## A target density of states near the Fermi level among crystals of space group R-3m that contain nickel

We have 12 crystals of space group R-3m that contain nickel. We want one whose density of states near the Fermi level is 1.08 states/eV per atom, give or take 0.03 states/eV per atom. Candidates are calculated one by one with PBE in FLEUR. The calculations used structures already relaxed with a different method, PBEsol.

For each candidate we already have the mean atomic mass:

```json
[
  {"candidate": "FeCoNi2", "mean atomic mass (u)": 58},
  {"candidate": "Al4Ni3Cu", "mean atomic mass (u)": 43},
  {"candidate": "Al4CoNiRu2", "mean atomic mass (u)": 53},
  {"candidate": "TiNiSi4", "mean atomic mass (u)": 36},
  {"candidate": "NiPd", "mean atomic mass (u)": 83},
  {"candidate": "Al4CoNi3", "mean atomic mass (u)": 43},
  {"candidate": "NaNiO2", "mean atomic mass (u)": 28},
  {"candidate": "Al3Co2Ni2", "mean atomic mass (u)": 45},
  {"candidate": "FeNi3", "mean atomic mass (u)": 58},
  {"candidate": "Mg2GaNi3", "mean atomic mass (u)": 49},
  {"candidate": "Fe3Ni2", "mean atomic mass (u)": 57},
  {"candidate": "Mg2Ni3B", "mean atomic mass (u)": 39}
]
```

Among crystals of space group R-3m that contain nickel, a higher mean atomic mass mostly goes with a higher density of states near the Fermi level. We use this to choose the next candidate. Al4Ni3Cu comes first. Its density of states near the Fermi level is 0.34 states/eV per atom. This is below the target. Next comes FeNi3, whose mean atomic mass is higher: 58 u. It gives 1.18 states/eV per atom. The last two results, joined by a straight line, point to a mean atomic mass of roughly 56 u. Next: Fe3Ni2 (57 u), result 1.10 states/eV per atom. That matches 1.08 states/eV per atom. The search ends after three runs.